This entry seeks, among 16 crystals of three elements, one with a band gap of 2.91 eV, within 0.20 eV. The band gap is calculated for one candidate at a time with HSE06 in VASP. Relaxed structures served as input, obtained beforehand with LDA.

The mean atomic mass of each candidate is already known:

| candidate | structure | mean atomic mass (u) |
|---|---|---|
| CeTeO | half-Heusler | 94.6 |
| CeSO | half-Heusler | 62.7 |
| Li8SiO6 | P6_3cm | 12.0 |
| LiZnP | half-Heusler | 34.4 |
| CdZnS2 | P-4m2 | 60.5 |
| RbNa5S6 | Amm2 | 32.7 |
| SiPbO4 | Pmn2_1 | 49.9 |
| GaSb7As8 | Pm | 95.1 |
| Sc3InN4 | Pm-3m | 38.2 |
| IrSbS | Pmn2_1 | 115.3 |
| In2Ge2O7 | C2/m | 44.3 |
| Rb2PdC2 | P-3m1 | 60.3 |
| HfSi2O6 | C222 | 36.7 |
| Ga4PN3 | P-43m | 44.0 |
| Ge5Te4S | Cm | 90.6 |
| ScTaO4 | P-4m2 | 48.3 |

For crystals of three elements, earlier results show that the band gap is mostly smaller where the mean atomic mass is higher. This rule guides which candidate comes next.

The first candidate is ScTaO4, with a band gap of 4.08 eV.

Too high a value calls for a higher mean atomic mass. The candidate CdZnS2, with 60.5 u, is calculated next and gives 2.79 eV.

The search ends here, since this crystal meets the target of 2.91 eV.